Here is our question. At which strain along [1-100] under uniaxial stress does the volume per atom of Ti (P6/mmm) reach 16.81 Å³, within 0.02 Å³? We answer it with r2SCAN calculations in the unnamed code. Keep in mind that only a few settings are available. They are -2.4, -1.2, 0, +1.2 and +2.4 %.

Our starting point is 0 %. There the calculation gives 17.01 Å³.

The current value is too high. Here the physics helps, since stretching a crystal usually gives it more volume. The next setting is therefore -1.2 %. It gives 16.91 Å³.

Draw a straight line through the last two runs. It reaches the target at about -2.4 %. The nearest available setting is -2.4 %, which gives 16.80 Å³.

That is what we wanted. The target of 16.81 Å³ is reached within the tolerance, and the search ends after three runs.